This section describes a search: at which biaxial strain in the (001) plane does the density of Al3Ga3In2N8 (Pm) come to 5.505 g/cm³, within 0.006 g/cm³? The calculations were done with PBEsol, using VASP 6.6.1. Keep in mind that calculations can be run only at -1.5, -1, -0.5 and 0 %, so the answer has to be one of these settings.

At 0 %, the first calculation gives 5.465 g/cm³.
The result so far is too low, and stretching a crystal usually lowers its density. On that basis the search continues with −1 %, which returns 5.546 g/cm³.
A linear estimate from the last two runs puts the target near −0.49 %. We run at −0.5 %, the closest setting available, and get 5.505 g/cm³.
Since this is within the tolerance, we stop here.